The share of Co replaced by Zn is varied until the lattice parameter a of Co2Pd (CdI2 type) comes to 2.6838 Å, within 0.0020 Å. The runs use MACE-MPA-0 in MACE. Runs can only be done at 0, 5.56, 12.5 and 25 %.

The search starts at 0 %. The result is 2.6419 Å. The first result, from a setting at the edge of the range, falls short of the target. What is left lies on one side of that setting. The run with 12.5 % follows, and its result is 2.6683 Å. Drawing a straight line through the last two results puts the target near 19.8 %. The next run is at 25 %, the nearest setting available, and gives 2.6835 Å. This result is close enough to the target, so no further run is needed.